Search for the strain along [0001] under uniaxial stress at which GaInN2 (R-3m) reaches a given Debye temperature

The search looks for the strain along [0001] under uniaxial stress that brings the Debye temperature of GaInN2 (R-3m) to 501 K within 1 K, using PBEsol calculations in Quantum ESPRESSO. Each run must use one of the following settings: 0, +1, +2 and +3 %.

Starting at 0 %, the result is 515 K. Result of the first run, at the edge of the range: too high. The search therefore moves to the only side left and runs +2 %, obtaining 501 K. This meets the target 501 K within the tolerance. The search ends here, after two runs.